At what biaxial strain in its plane does the mean nearest-neighbour distance of NbS2 (single layer) come to 2.449 Å (within 0.001 Å)? To find out, we ran GFN1-xTB calculations in tblite 0.8.0. Only a fixed set of settings is available for runs, namely 0, +1, +2 and +3 %.

Our first run is at 0 %, with a result of 2.441 Å.

So far the result is too low. The physics helps here: stretching a crystal usually moves its atoms apart. Following that, we go to +2 %, which gives 2.459 Å.

From a straight line through the last two points, the target should be at roughly +0.9 %. At +1 %, the nearest setting, we get 2.449 Å.

That meets the target: at +1 % we get 2.449 Å, close enough to 2.449 Å. It took three runs in total.